Target: a transverse strain of 0.5 % for Ga2O3 (R-3c), within 0.1 %. To get there, the strain along [1-100] under uniaxial stress is changed and each run is calculated in MACE with MACE-MPA-0. We can set up runs at -1.5, -0.75, +0.75 and +1.5 % and at no other setting.

Starting at +1.5 %, the calculation gives -0.5 %.

So far the value is too low. Known from physics: a crystal that is stretched in one direction usually shrinks across it. Next run uses +0.75 % and gives -0.2 %.

On a linear estimate the target lies at about -1.00 %. The closest setting that can be run is -0.75 %: 0.2 %.

Straight-line estimate: -1.87 %. The run at -1.5 %, nearest to it, yields 0.5 %.

Target reached, and the search ends after four runs.